# Identifying a crystal with a given volume per atom among crystals of space group Cm

Which of the 12 crystals of space group Cm has a volume per atom of 25.58 Å³, within 0.40 Å³? To answer this, candidates were calculated one after another with GFN1-xTB in tblite.

Below, the candidates are listed together with their previously known mean atomic mass.

| candidate | mean atomic mass (u) |
|---|---|
| Al4GaInP6 | 40 |
| Si3Sn2 | 64 |
| AlB4P5 | 23 |
| Si5Ge3Sn2 | 60 |
| AlB4AsN4 | 20 |
| Al5Ga3As4P4 | 48 |
| Al4Ga4As5PN2 | 51 |
| AlGa4SbAs2P2 | 64 |
| AlGa4InAs5P | 69 |
| Al3InAs3N | 54 |
| Si5Ge5SnC | 53 |
| AlGa2In3As3P3 | 69 |

For crystals of space group Cm, previous calculations indicate that those with a higher mean atomic mass mostly also have a larger volume per atom, and the next candidate was chosen on this basis.

The first candidate, Si5Ge3Sn2, gave a volume per atom of 24.20 Å³. Since the value was too low, Si3Sn2 was calculated next, its mean atomic mass of 64 u being higher. The result was 25.80 Å³. This crystal thus satisfies the target of 25.58 Å³ and concludes the search.